The biaxial strain in the (11-20) plane at which ZrMoN2 (P-3m1) reaches a given volume per atom

The question here is what biaxial strain in the (11-20) plane brings the volume per atom of ZrMoN2 (P-3m1) to 11.33 Å³, within 0.02 Å³. Runs with PBE in VASP are used to find it. Calculations exist at 0, +1, +2 and +3 %. Settings in between were not run.

The first run, at 0 %, gives 11.18 Å³. We know that stretching a crystal usually gives it more volume. With the value so far too low, the next run is placed at +2 %. It gives 11.47 Å³.

A straight line through the last two runs reaches the target at about +1.0 %. The nearest available setting is +1 %, which gives 11.32 Å³. That lies close enough to the target of 11.33 Å³, so no further runs are needed.